Adjusting the strain along a shortest lattice vector under uniaxial stress to set the minimum direct gap of Mo2SeS3 (single layer)

We seek the strain along a shortest lattice vector under uniaxial stress at which Mo2SeS3 (single layer) has a minimum direct gap of 2.48 eV, to within 0.01 eV, and determine it with GLLB-SC calculations in GPAW 26.7.0. All crystal structures were first relaxed with a different method, namely PBEsol, and then used in these calculations. For this question the available settings are -2.4, -1.2, 0, +1.2 and +2.4 %, and the answer must be drawn from among them.

The first run, at 0 %, gives 2.37 eV.

The result falls short of the target. One run cannot show the direction, so we try -2.4 % as well and obtain 2.48 eV. The result meets the target of 2.48 eV within the tolerance, which ends the search after two runs.